Finding the strain along [001] under uniaxial stress that gives ZrZn2 (cubic Laves) the wanted density

At which strain along [001] under uniaxial stress does the density of ZrZn2 (cubic Laves) reach 7.32 g/cm³, within 0.01 g/cm³? We answer this with PET-OMat-S calculations in UPET 0.3.1. The choice is restricted to the settings -3, -2, -1 and 0 %, since runs are possible at these values only.

The first run, at 0 %, gives 7.25 g/cm³. It is well established that stretching a crystal usually lowers its density. With the current value too low, the sensible next choice is -1 %, and it yields 7.28 g/cm³.

A straight line through the last two runs reaches the target at about -2.3 %. The nearest available setting is -2 %, which gives 7.32 g/cm³. Since this lies within the tolerance, no further runs are needed.